This section looks for the share of O replaced by F at which the maximum gap near the Fermi level of TiSiO4 (Cmmm) comes to 1.749 eV (to within 0.050 eV). The calculations use r2SCAN+rVV10 in VASP. The geometries were not relaxed with the method used here but beforehand with PBE. Only the settings 0, 6.25, 12.5 and 25 % are available for calculation.

Starting at 25 %, we obtain 2.575 eV. With the first setting already at the limit of the range and its result too high, every remaining candidate lies on one side. Next in line is 12.5 %, with a result of 1.949 eV. From the last two runs, a linear estimate places the target near 8.5 %. The run at 6.25 %, the nearest available, yields 1.726 eV. The result falls within the tolerance, so no further runs are needed. In all, three runs were made.